At which biaxial strain in the (001) plane does the density of TaC (rock salt) come to 14.39 g/cm³, within 0.04 g/cm³? Calculations with PBEsol, performed in SIESTA 5.4.2, are used to answer this. Calculations are available only at the following settings: -1.6, -0.8, 0, +0.8 and +1.6 %.

The starting point is 0 %. The result there is 14.60 g/cm³. With the result too high, the next setting is chosen on the side indicated by physics: stretching a crystal usually lowers its density. The run at +0.8 % returns 14.40 g/cm³. The result is close enough to the target, and the search stops after two runs.